This search varies the pressure for SiGeO4 (Imm2). The target is a mean nearest-neighbour distance of 1.6429 Å, give or take 0.0006 Å. The calculations use PBEsol in GPAW. Calculations can be done for 0, 2.5, 5 and 7.5 GPa and for no other setting.

We start at 0 GPa. The result is 1.6519 Å. The current value is too high. The next setting follows from physics, because pressure usually brings the atoms closer together. We choose 5 GPa. It yields 1.6432 Å. This falls within the tolerance of the target value, 1.6429 Å. The search ends after two runs.